Using PET-OMAD-S in UPET, we searched for the strain along [100] under uniaxial stress at which the transverse strain of Zn5CdO6 (Cm) came to −0.71 %, within 0.08 %. The only settings at which runs could be carried out were -2, -1, +1 and +2 %.

At +1 %, the first calculation gave −0.37 %. At this point the value was too high. From physics, a crystal that is stretched in one direction usually shrinks across it. Following this, +2 % was run next and gave −0.75 %. This was within the tolerance of the target, so the search ended.